Calculations with GLLB-SC, performed in GPAW, are used to find the number of layers that brings the minimum direct gap of GeSe (Pnma) to 1.85 eV within 0.01 eV. The geometries were not relaxed in these calculations but had been optimized earlier with rev-vdW-DF2. The settings accessible to the calculations are restricted to 1, 2, 3 and 5 layers.

A first run at 5 layers gives 1.59 eV. With the first run placed at the extreme setting and its value too low, all remaining candidates lay on one side. Of these, 2 layers was calculated next and yielded 1.70 eV. The target has not yet been reached in the direction taken, and the search is continued at 1 layer, where 1.85 eV is obtained. This is within the tolerance of the target, 1.85 eV, and the search was ended after three runs.

For reference, the full sequence of runs is provided in the table that follows.

| layers | minimum direct gap (eV) |
|---|---|
| 5 | 1.59 |
| 2 | 1.70 |
| 1 | 1.85 |